### Search for a specified ionisation energy in films with (001) faces

The aim is to find, among 14 films with (001) faces, one whose ionisation energy equals 6.4 eV within 0.2 eV. Candidates are calculated one at a time with PBEsol, using Quantum ESPRESSO. The following table lists the band gap of the candidates, taken from earlier calculations.

| candidate | crystal structure | film | band gap (eV) |
|---|---|---|---|
| MnF2(001) | rutile | 9.9 Å | 1.37 |
| Cu2S(001) | P4_32_12 | 7.8 Å | 0.92 |
| TeO2(001) | – | 9 Å, Te at the surface | 2.39 |
| Si2Te3O10(001) | – | 9 Å, Si at the surface | 3.28 |
| GeO2(001) | P4_12_12 | 5.4 Å | 2.03 |
| CO2(001) | P4_12_12 | 4.2 Å | 5.37 |
| HfO2(001) | Pbca | 10.1 Å | 3.29 |
| TiGeO4(001) | P-42_1m | 17.6 Å | 1.50 |
| TaAlO4(001) | C2/m | 6.2 Å | 4.34 |
| LiCl(001) | rock salt | 12.9 Å | 5.93 |
| LaNbO4(001) | I4_1/a | 8.6 Å | 3.94 |
| BaWO4(001) | I4_1/a | 6.3 Å | 4.68 |
| BaLa2HfO6(001) | P2_1/c | 4.4 Å | 1.77 |
| KF(001) | rock salt | 21.2 Å | 5.32 |

Earlier results for films with (001) faces show that those with a larger band gap mostly have a higher ionisation energy. This guides the choice of candidates.

As the first candidate, MnF2(001) has an ionisation energy of 4.3 eV. Since the result falls short of the target, the next candidate has a larger band gap. This is HfO2(001) (3.29 eV), which gives 7.2 eV. A straight line through the two most recent results meets the target at a band gap near 2.76 eV. The nearest remaining candidate, TeO2(001) with 2.39 eV, gives 5.3 eV. Linear estimation from the last two results points to a band gap of about 2.91 eV. We take Si2Te3O10(001), whose band gap of 3.28 eV is the closest available, and obtain 6.4 eV. With a result matching 6.4 eV, this crystal is the one sought, identified after four runs.